This exercise finds the biaxial strain in the (0001) plane giving Mn3SnN (R-3m) a maximum atomic spin moment of 2.743 μB, within 0.005 μB. All runs are PBE calculations in VASP. The calculations can be set up for the following settings and no others: 0, +0.5, +1 and +1.5 %.

The first run, at 0 %, gives 2.637 μB. The first result, taken at an end of the range, was too low. This leaves only one direction open. Running with +1 % gives 2.707 μB. A straight line through the last two points hits the target at about +1.51 %. At +1.5 %, the closest available, we obtain 2.740 μB. The value is close enough to the target, so the search ends after three runs.